## Finding the biaxial strain in the (0001) plane that gives ZnCdSe2 (P3m1) the required minimum direct gap

The question is at which biaxial strain in the (0001) plane the minimum direct gap of ZnCdSe2 (P3m1) reaches 0.503 eV, within 0.007 eV. We answer it with PBEsol calculations in VASP. For this question, the choice is limited to -3.6, -2.4, -1.2 and 0 %, since those are the only settings at which runs are possible.

Run 1 is at 0 % and yields 0.643 eV. Starting from an extreme setting, the first result was too high. Settings on that side are exhausted by definition, so we move inward to −2.4 %. The result there is 0.569 eV. A straight line through the last two runs reaches the target at about −4.5 %. The nearest available setting is −3.6 %, which gives 0.501 eV. This falls inside the tolerance, so no further runs are needed. In total the search took three runs.

For reference, every run is collected in the following table in the order it was carried out.

```
strain (%)	minimum direct gap (eV)
0	0.643
-2.4	0.569
-3.6	0.501
```